## Screening crystals of 5 elements by maximum zone-centre phonon frequency without LO shift

Candidates: 8 crystals of 5 elements. Target maximum zone-centre phonon frequency without LO shift: 536.4 cm⁻¹, within 20.0 cm⁻¹. Method: PET-OMat-S in UPET, one candidate at a time. Each candidate has a bulk modulus from earlier calculations. These are listed below.

| candidate | bulk modulus (GPa) |
|---|---|
| CoNiPdIrSi8 (R3m) | 151.1 |
| CuAg2HgAs2S6 (P1) | 32.3 |
| Mg2FeNi4RhC2 (I4/mmm) | 177.2 |
| In2B2SbAs2P (Pmm2) | 72.0 |
| Mg2Ni4RhRuC2 (I4/mmm) | 182.5 |
| Y2Re4GeSnC2 (Amm2) | 175.9 |
| CoNiPdWSi8 (R3m) | 148.7 |
| ScIn4SbAs5N (P3m1) | 45.9 |

For crystals of 5 elements, bulk modulus and maximum zone-centre phonon frequency without LO shift tend to rise together. Earlier results show a higher bulk modulus mostly paired with a higher maximum zone-centre phonon frequency without LO shift. This steers the choice.

1. The search starts with Y2Re4GeSnC2. The result is 882.2 cm⁻¹.
2. The value lies above the target. A candidate with a lower bulk modulus is needed. In2B2SbAs2P, at 72.0 GPa, gives 538.5 cm⁻¹.

This is the crystal that was looked for. The search took two runs.